Consider Sc3Zn2InO8 (Cm). Calculations with PBE in VASP 6.6.1 are used to find the biaxial strain in the (010) plane at which its minimum direct gap equals 2.165 eV, to within 0.005 eV. The setting cannot be varied freely here, because results can be obtained at 0, +0.5, +1 and +1.5 % and at no other values.

At 0 %, the starting point, the result is 2.228 eV. With the first setting taken from one end of the range, the value it gives is too high, and so the search can only continue in one direction. Moving on to +0.5 %, we obtain 2.210 eV. If the last two results are joined by a straight line, the target falls at about +1.75 %. We calculate at +1.5 %, the available setting nearest to it, and get 2.126 eV. A linear estimate from the last two points puts the target at roughly +1.04 %, so the next run is at +1 %, the nearest setting we can use. It yields 2.168 eV. This falls within the tolerance, and with it the search ends after four runs in all.

For reference, every run from this exercise is collected in the following table in the order it was carried out.

| strain (%) | minimum direct gap (eV) |
|---|---|
| 0 | 2.228 |
| 0.5 | 2.210 |
| 1.5 | 2.126 |
| 1 | 2.168 |